This report covers a search among 10 films with (001) faces for an ionisation energy of 8.1 eV within 0.1 eV. Each candidate is calculated separately with LDA in VASP 6.6.1. The mean nearest-neighbour distance of each candidate is known from earlier calculations and is listed below.

| candidate | crystal structure | film | mean nearest-neighbour distance (Å) |
|---|---|---|---|
| ScTaO4(001) | P2/c | 10.1 Å | 1.9194 |
| ZrHfO4(001) | P2_1/c | 5.3 Å | 1.9525 |
| MgTi2O5(001) | Cmcm | 4.9 Å | 1.8010 |
| InAuCl2(001) | – | 9 Å, Au at the surface | 2.4172 |
| Si5S2O8(001) | – | 9 Å, S at the surface | 1.6554 |
| TiO2(001) | I4_1/amd | 7.1 Å | 1.9131 |
| RuP4(001) | P-1 | 11.6 Å | 2.2070 |
| SiO2(001) | P4_32_12 | 8.6 Å | 1.5856 |
| PbS(001) | rock salt | 11.7 Å | 2.7165 |
| MgSe(001) | rock salt | 10.9 Å | 2.6453 |

The choice of candidates follows a trend seen earlier for films with (001) faces. Where the mean nearest-neighbour distance is larger, the ionisation energy is mostly lower. The search begins with ScTaO4(001), for which the result is 7.0 eV. The value falls short of the target. Next is SiO2(001), which has a smaller mean nearest-neighbour distance (1.5856 Å). Result: 8.1 eV. This is the crystal that was looked for, and the search ends.